## Finding the thickness of a film with (110) faces that sets the band gap of HfSiO4 (I4_1/amd)

At what thickness of a film with (110) faces does the band gap of HfSiO4 (I4_1/amd) reach 5.18 eV, to within 0.03 eV? We answer this with calculations using r2SCAN+D3(BJ)-ATM in the unnamed plane-wave code. We are restricted to the settings 4.7, 7, 9.3 and 11.6 Å, since runs are possible at these and at no others.

A first calculation at 7 Å yields 4.88 eV. We are below the target, but with only one point we cannot say which way to move. A run at 11.6 Å gives 5.18 eV. This lies within the tolerance, so we are finished after two runs.